**Dependence of the transverse strain of LaB6 (Pm-3m) on strain along [001] under uniaxial stress**

The strain along [001] under uniaxial stress at which the transverse strain of LaB6 (Pm-3m) reaches 0.05 %, within 0.01 %, is sought by calculations with optB88-vdW in CP2K 2026.2. Runs are restricted to -1.5, -0.75, +0.75 and +1.5 %.

The initial calculation is performed at +1.5 % and yields -0.08 %.

The value obtained so far is too low. Since a crystal that is stretched in one direction usually shrinks across it, +0.75 % was run next, and -0.04 % was obtained.

By linear estimate, the target should be reached at about -0.94 %. The next run is therefore made at -0.75 %, which gives 0.05 %.

The target of 0.05 % is thereby met within the tolerance. No further runs are needed.